**Crystals of space group P3m1 screened by elastic constant C13**

Question: which of the 9 crystals of space group P3m1 has an elastic constant C13 of 38 GPa, within 4 GPa? The elastic constant C13 is calculated with PBEsol in CP2K, one candidate at a time. Volume per atom of the candidates, from earlier calculations:

| candidate | volume per atom (Å³) |
|---|---|
| MoSiC2 | 11.543 |
| CdGeBiN | 23.513 |
| Si5C | 16.716 |
| Al2GaN3 | 10.928 |
| SrAlGeH | 19.410 |
| SiC2 | 8.906 |
| AlWN2 | 11.047 |
| HfCdN2 | 13.439 |
| ScInO3 | 11.822 |

In earlier results for crystals of space group P3m1, the elastic constant C13 is mostly lower where the volume per atom is larger. This is used to select among the candidates. First, HfCdN2. Result: 97 GPa. Too high. Next candidate, larger in volume per atom: CdGeBiN (23.513 Å³), with 39 GPa. The target is 38 GPa, and this crystal meets it. Total: two runs.